## Biaxial strain in its plane required for a target mean nearest-neighbour distance of AlAuSe2 (single layer)

Target: a mean nearest-neighbour distance of 2.459 Å for AlAuSe2 (single layer), within 0.001 Å, set by biaxial strain in its plane. Runs use PBE in GPAW. Settings other than 0, +0.75, +1.5 and +3 % are not available.

The first run, at 0 %, gives 2.448 Å. Because stretching a crystal usually moves its atoms apart, a value that is too low calls for a move to +0.75 %. That setting gives 2.451 Å. A straight line through the last two runs reaches the target at about +2.75 %. The nearest available setting, +3 %, gives 2.459 Å. This meets the target within the tolerance, and no further runs are needed.